At which pressure does the density of AlGaIn4As6 (Cm) reach 5.436 g/cm³, within 0.020 g/cm³? We answer this with LDA calculations in VASP. The available settings are 0, 1, 2, 3 and 4 GPa. Runs at any other setting are not possible.

We start at 1 GPa. The result is 5.507 g/cm³. So far the result is too high. Because pressure raises the density, the next setting is 0 GPa. It gives 5.423 g/cm³. That is within the tolerance, so the search stops here. By interpolation, the setting for exactly 5.436 g/cm³ is about 0.15 GPa.